At what strain along [1-100] under uniaxial stress does the mean nearest-neighbour distance of BiSbTe2 (P3m1) reach 3.0519 Å, to within 0.0005 Å? This question is addressed here by calculations with LDA in SIESTA. The set of settings at which calculations were possible is limited to -1.2, 0, +1.2 and +2.4 %.

The search begins at 0 %, where the value obtained is 3.0487 Å. Given that the present result is too low, and given that stretching a crystal usually moves its atoms apart, the appropriate next setting is +2.4 %. It gives 3.0517 Å. The result is therefore within the tolerance, and the search concludes.